**Screening crystals of space group I4_1/amd for a target c-axis phonon-limited resistivity at 300 K**

Which of 10 crystals of space group I4_1/amd has a c-axis phonon-limited resistivity at 300 K of 76 μΩ cm, to within 2 μΩ cm? To answer this, the c-axis phonon-limited resistivity at 300 K is calculated candidate by candidate with r2SCAN, using the unnamed code.

The table below gives, for each candidate, the Drude plasma energy obtained in earlier calculations.

| candidate | Drude plasma energy (eV) |
|---|---|
| LaSi2 | 4.969 |
| NbB2 | 8.229 |
| Sc2O | 2.592 |
| LaGa2 | 3.864 |
| TaB2 | 8.904 |
| NbAl | 4.475 |
| MoB2 | 7.220 |
| Sc2N | 2.459 |
| TiAl | 2.881 |
| Si | 10.624 |

In earlier results for crystals of space group I4_1/amd, those with a higher Drude plasma energy have mostly shown a lower c-axis phonon-limited resistivity at 300 K, and the selection of candidates relies on this.

For TiAl, with which the search opens, the result is 22 μΩ cm. Because the last result is too low, we move to Sc2N, whose Drude plasma energy of 2.459 eV is lower. The calculation yields 77 μΩ cm. That agrees with the target of 76 μΩ cm closely enough, so this is the crystal in question, and the search stops.